# The strain along [100] under uniaxial stress at which B3PN2 (Imm2) reaches a target uniaxial stress

The aim is to find the strain along [100] under uniaxial stress at which the uniaxial stress of B3PN2 (Imm2) reaches 4.3 GPa, to within 0.9 GPa. The uniaxial stress is calculated with r2SCAN in VASP 6.6.1. Calculations are available only at the following settings: -1.6, -0.8, +0.8 and +1.6 %.

A first calculation at +1.6 % gives 8.5 GPa. It is known that more stretching needs more tensile stress. With the current value too high, the next run therefore uses −0.8 % and returns −4.6 GPa. The last two runs, joined by a straight line, point to about +0.83 %. The nearest setting that can be used is +0.8 %, giving 4.4 GPa. This value is acceptable, being within the tolerance, and the search concludes with three runs in all.

The following table gives each of these runs in turn, in the order in which they were carried out.

| strain (%) | uniaxial stress (GPa) |
|---|---|
| 1.6 | 8.5 |
| −0.8 | −4.6 |
| 0.8 | 4.4 |